Calculations with MACE-MPA-0 in MACE 0.3.16 were used to determine the biaxial strain in the (0001) plane at which the volume per atom of Co3Pt2 (P-3m1) reaches 13.33 Å³, within 0.02 Å³. No settings other than -1.5, -0.75, 0, +0.75 and +1.5 % were considered in the calculations.

A first run is made at 0 %. It gives 13.22 Å³.

The next run used +0.75 %, which gave 13.33 Å³. This setting was chosen on the side indicated by physics, since stretching a crystal usually gives it more volume and the preceding value was too low.

This value lies within the tolerance, so the search was concluded after two runs.